This entry searches 12 crystals of four elements for a maximum zone-centre phonon frequency without LO shift of 330 cm⁻¹, allowing a deviation of 20 cm⁻¹. Each candidate is calculated separately with PET-OMat-S in UPET. For each of the candidates, the mean nearest-neighbour distance is already known from previous calculations and is shown below.

| candidate | structure | mean nearest-neighbour distance (Å) |
|---|---|---|
| MgMoPb2O6 | I4/m | 2.095 |
| ZnBiAsSe | R3m | 2.580 |
| Zr3HfCN3 | Amm2 | 2.285 |
| CaCdFe4O8 | R3m | 2.019 |
| NaLaSbI | P4/mmm | 3.259 |
| AlInAsP | Pmm2 | 2.475 |
| Ba2CdHgO4 | P4/mmm | 2.265 |
| TiRu3CN3 | P3m1 | 2.001 |
| LiY3Hg2Pd2 | R-3m | 2.876 |
| La2YScO6 | P4/mmm | 2.236 |
| Zr2VCo3Si3 | Amm2 | 2.450 |
| Sc2AlGaN4 | C2/m | 2.138 |

For crystals of four elements, previous results indicate that the maximum zone-centre phonon frequency without LO shift is mostly lower where the mean nearest-neighbour distance is larger. The choice of the next candidate is based on this trend.

The first calculation concerns MgMoPb2O6, and the result is 747 cm⁻¹.

A larger mean nearest-neighbour distance is called for, as the last value was too high. For LiY3Hg2Pd2, with a mean nearest-neighbour distance of 2.876 Å, the calculation gives 334 cm⁻¹.

This crystal is the one sought, and the search concludes after two runs.